Among 14 crystals of space group P2_1/m, we seek one whose minimum direct gap equals 5.167 eV within 0.100 eV. The minimum direct gap is computed with HSE06@PBE in GPAW 26.7.0, for a single candidate per run. The calculations used structures that had first been relaxed with PBEsol. For every candidate, the mean atomic mass is known beforehand. It is given in the following table.

```
candidate  mean atomic mass (u)
HfGe2N4                   54.25
BaSeS3                    62.50
AgBi2S3Br                100.27
RbHS                      39.51
MgSnO2                    43.75
Rb2AgPO4                  46.72
BaSeO3                    52.86
InBiS3                    84.00
SbPO4                     36.12
KIO3                      42.80
Rb2AgAsO4                 52.22
CaPbF4                    53.88
Rb2AgSbO4                 58.07
GeSnO2                    55.83
```

Among crystals of space group P2_1/m, a higher mean atomic mass mostly goes with a smaller minimum direct gap, as earlier results show. We use this to choose which candidate to calculate.

1. We start with BaSeS3 and obtain a minimum direct gap of 1.817 eV.
2. That is too low, so a crystal with a lower mean atomic mass is next: SbPO4, with a mean atomic mass of 36.12 u. It gives 5.106 eV.

This value matches the target of 5.167 eV, so the crystal is the one sought, and we stop here.